Target: a mean nearest-neighbour distance of 2.3367 Å for NiMoP2 (P6_3/mmc), give or take 0.0008 Å. The setting to find is the strain along [0001] under uniaxial stress. Calculations are done with MACE-MPA-0 in MACE. The available settings are -1.2, 0, +1.2 and +2.4 %. There are no runs at any other setting.

Starting point: 0 %, which gives 2.3313 Å.

We know that stretching a crystal usually moves its atoms apart. With the current value too low, that points to +1.2 %, and the run there gives 2.3365 Å. That is within the tolerance, so the search stops here.